## Tuning the volume per atom of Al3As2P (Cm) by share of As replaced by Sb

The task is to locate the share of As replaced by Sb for which the volume per atom of Al3As2P (Cm) equals 24.0 Å³, with a tolerance of 0.2 Å³. All runs use r2SCAN in VASP 6.6.1. Calculations are available only at 0, 25, 50, 75 and 100 %, so the question can be answered only for these settings.

The search begins at 75 %, where the result is 25.1 Å³. Because the value exceeds the target and one run gives no direction, the next calculation is made at 50 %, with the result 24.1 Å³. This lies within the tolerance, and the search ends.